Calculations with PBEsol in VASP 6.6.1 are used to find the biaxial strain in the (001) plane at which the density of In4SbP3 (P-43m) equals 4.959 g/cm³ within 0.009 g/cm³. The choice is limited to 0, +1.5, +3 and +4.5 %, since calculations are possible at these settings and at no others.

At +4.5 %, the first calculation gives 4.905 g/cm³. It is known that stretching a crystal usually lowers its density. Because the current value is too low, the next run used +3 % and obtained 4.955 g/cm³. Since the result is within the tolerance, the search ends.